The task: find the biaxial strain in the (001) plane at which MgO (rock salt) has a volume per atom of 9.519 Å³, give or take 0.030 Å³. Calculations with rigid-ion Morse, run in LAMMPS 22 Jul 2025, will answer it. You cannot pick any value you like here. Runs are possible at -2.4, -1.2, 0, +1.2 and +2.4 %, and at no other settings.

At +2.4 %, the first run comes out at 9.835 Å³. So far the value is too high. Since stretching a crystal usually gives it more volume, the next setting should lie on the side this points to, so we try +1.2 %. It gives 9.680 Å³. Next, we draw a straight line through the last two points. It meets the target near 0.0 %, so we run at 0 %, the closest setting, and get 9.530 Å³. We are now within the tolerance, which ends the search after three runs.